The aim is to find the biaxial strain in the (001) plane at which AlGa5P6 (Cm) has a strain normal to the plane of -0.956 %, within 0.100 %. Method: PBEsol in VASP. Calculations can be done at -2, -1, +1 and +2 % and at no other setting.

The search starts at +1 %, with a result of -0.471 %. +2 % comes next, because a crystal that is stretched in a plane usually gets thinner across it and the value so far is too high. It gives -0.922 %. This meets the target of -0.956 % within the tolerance, and the search ends after two runs.